Task: find the biaxial strain in its plane at which the ionisation energy of Bi4Te3S3 (single layer) reaches 5.663 eV, within 0.009 eV. Calculations with PBE+D3(BJ) in SIESTA answer this. The available settings are 0, +0.8, +1.6 and +2.4 %, and nothing in between can be run.

Run one: 0 %, giving 5.485 eV. Already at an end of the range, the first run gave a value that is too low. That leaves settings on one side only. Next is +1.6 %, which gives 5.619 eV.

By a linear estimate, the target lies near +2.13 %. The next run uses the nearest setting, +2.4 %, and returns 5.668 eV. That is within the tolerance of the target, so the search ends.